The question is this. At which strain along [0001] under uniaxial stress does the uniaxial stress of SnGeSiC (R3m) reach -4.20 GPa, within 0.40 GPa? Calculations with PBEsol in GPAW 26.7.0 will answer it. Calculations are available only at the following settings: -2, -1, +1 and +2 %.

The first run, at +1 %, gives 2.04 GPa. The current value is too high. We recall that more stretching needs more tensile stress. This points to -2 % as the next setting, and the calculation gives -4.31 GPa. The result is close enough to -4.20 GPa. The search is complete after two runs. An interpolation between the runs places the exact value of -4.20 GPa at about -1.95 %.